Target density of NiRu2 (P4/nmm): scan over biaxial strain in the (100) plane

The question was at which biaxial strain in the (100) plane the density of NiRu2 (P4/nmm) would come to 11.601 g/cm³, with a tolerance of 0.030 g/cm³. Calculations with r2SCAN in VASP were used to answer it. Calculations were possible only at -2, -1, 0, +1 and +2 %, so the search was restricted to these settings.

A first run was made at 0 %. It gave 11.431 g/cm³. So far the value had been too low. It is established that stretching a crystal usually lowers its density, so −1 % was chosen for the next run, and it gave 11.584 g/cm³. The value fell within the tolerance around the target of 11.601 g/cm³, which ended the search.